Sought here is the pressure that gives CdHgPBr (Pmm2) a density of 6.956 g/cm³ within 0.060 g/cm³. The values come from PBEsol in GPAW 26.7.0. At settings other than 0, 2, 4, 6 and 8 GPa, no runs can be done.

With 0 GPa as the starting point, the value is 6.049 g/cm³. Next is 4 GPa, chosen because pressure raises the density and the value so far is too low. It gives 6.638 g/cm³. Following a straight line through the last two runs leads to about 6.2 GPa. At 6 GPa, nearest to that, the result is 6.914 g/cm³. This falls within the tolerance, so the search for 6.956 g/cm³ ends with three runs.